## A search over the biaxial strain in the (10-10) plane for the mean nearest-neighbour distance of ZnS (P6_3mc)

The aim of this search is to find the biaxial strain in the (10-10) plane at which the mean nearest-neighbour distance of ZnS (P6_3mc) reaches 2.3209 Å, within 0.0020 Å. The question is answered with PET-OMat-S calculations in UPET. For this question, the available settings are -3, -1.5, 0, +1.5 and +3 %. Runs at any setting in between cannot be made.

The search begins at -1.5 %, where the result is 2.3387 Å.

Stretching a crystal usually moves its atoms apart, as is known from physics. With the current value too high, this fixes the side on which the next setting lies, and -3 % was therefore run. Its result was 2.3209 Å. At -3 %, the value of 2.3209 Å satisfies the target, so the search ends here, having required two runs.